Which biaxial strain in the (0001) plane gives the wanted band gap for ZrSn4Se2S8 (P3m1)

Target: a band gap of 1.39 eV for ZrSn4Se2S8 (P3m1), within 0.01 eV. The setting to vary is the biaxial strain in the (0001) plane. All runs use HSE06@PBE in GPAW 26.7.0. The crystal structures were relaxed beforehand with PBE+D3(BJ). The search is limited to 0, +0.5, +1 and +1.5 %. Runs cannot be made at any other setting.

A first calculation at 0 % gives 1.36 eV. Run one sat at the edge of the available settings. It came out too low. The remaining candidates all lie on one side. Next is +0.5 %. Its value is 1.43 eV. 0 % and +0.5 % are neighbouring settings. The target of 1.39 eV lies between their results. Neither result is within the tolerance. The closest is 0 %, at 1.36 eV. A straight line between the two results reaches the target at about +0.21 %.